The task is to find the biaxial strain in the (001) plane at which Hf2Au (I4/mmm) has a density of states near the Fermi level of 0.465 states/eV per atom, to within 0.010 states/eV per atom. The calculations use revPBE in SIESTA 5.4.2. Our choice is restricted to 0, +1.5, +3 and +4.5 %, because these are the only settings at which a run can be done.

The first run, at 0 %, gives 0.357 states/eV per atom. With the first run at one end of the range giving too low a value, the search can only continue toward the other end. The next step is +1.5 %, which yields 0.394 states/eV per atom.

Fitting a straight line through the last two results gives about +4.4 %. The next run is at +4.5 %, as close as we can get, and it gives 0.607 states/eV per atom. A straight line through the last two runs reaches the target at about +2.5 %. The nearest setting available is +3 %, and it gives 0.471 states/eV per atom. This matches the target of 0.465 states/eV per atom within the tolerance, so the search stops after four runs.